Using UPET 0.3.1 at the PET-MAD-S 1.6 level, we looked for a crystal among 13 crystals of space group P3m1 whose maximum zone-centre phonon frequency without LO shift is 648 cm⁻¹, within 20 cm⁻¹, one calculation at a time. Earlier calculations give the bulk modulus of each candidate:

| candidate | bulk modulus (GPa) |
|---|---|
| Al2GaP2N | 99.67 |
| Ge2Sn9C | 47.54 |
| HfCuN2 | 208.79 |
| Zn3CdTe2Se2 | 48.20 |
| Zr2HfCN2 | 208.99 |
| ScAl5N6 | 183.88 |
| MgSiN2 | 155.57 |
| AlGa2N3 | 194.81 |
| InCuAgAu | 94.80 |
| GaBSbP | 88.66 |
| GaCuS2 | 75.30 |
| Zn5HgTe3S3 | 55.38 |
| GaCuSeS | 69.30 |

Earlier results for crystals of space group P3m1 suggest that the maximum zone-centre phonon frequency without LO shift is mostly higher where the bulk modulus is higher, and the search uses this as a guide.

For GaCuS2, the first candidate, the maximum zone-centre phonon frequency without LO shift is 398 cm⁻¹. Since the value falls short, we chose MgSiN2, with a higher bulk modulus of 155.57 GPa, and obtained 1070 cm⁻¹. From the last two runs, a linear estimate points to a bulk modulus of about 105.16 GPa. Al2GaP2N, with 99.67 GPa, is closest among the rest and yields 599 cm⁻¹. No crystal was found. On the evidence gathered and the rule steering the search, the bulk modulus ought to lie between 99.67 GPa and 155.57 GPa, and no untried candidate has a bulk modulus in that range. The best result was Al2GaP2N's, at 599 cm⁻¹.